I am searching 10 crystals that contain phosphorus for a shear modulus of 24.8 GPa, within 3.0 GPa, calculating one candidate at a time with MACE-MPA-0 in MACE 0.3.16.

From earlier calculations I already have the volume per atom of each candidate:

| candidate | structure | volume per atom (Å³) |
|---|---|---|
| ZnPbAsP | P3m1 | 26.3 |
| Sn3P4 | P-43m | 25.8 |
| AlGa3InBP6 | P1 | 20.0 |
| VCoP2 | P6_3/mmc | 12.3 |
| SrLi2MgAsPO8 | P3 | 11.6 |
| VMnP2 | P-3m1 | 12.7 |
| Ni6AsP2 | P-6 | 11.6 |
| K2Ca2AsP | P4mm | 31.9 |
| EuZnCdP2 | P3m1 | 21.7 |
| AlInP2 | P-6m2 | 22.5 |

From what I have seen before for crystals that contain phosphorus, the shear modulus tends to fall as the volume per atom rises. I pick candidates on that basis.

1. The first candidate is VMnP2, and its shear modulus comes out as 99.5 GPa.
2. That is too high, so next is a crystal with a larger volume per atom: K2Ca2AsP, at 31.9 Å³. It gives 10.1 GPa.
3. By a straight line through the last two points, the target lies at a volume per atom of about 28.7 Å³. Of the candidates left, ZnPbAsP is closest with 26.3 Å³. It gives 13.7 GPa.
4. That falls short, so I went to a smaller volume per atom with AlInP2 (22.5 Å³): 25.3 GPa.

Close enough to 24.8 GPa. This is the one.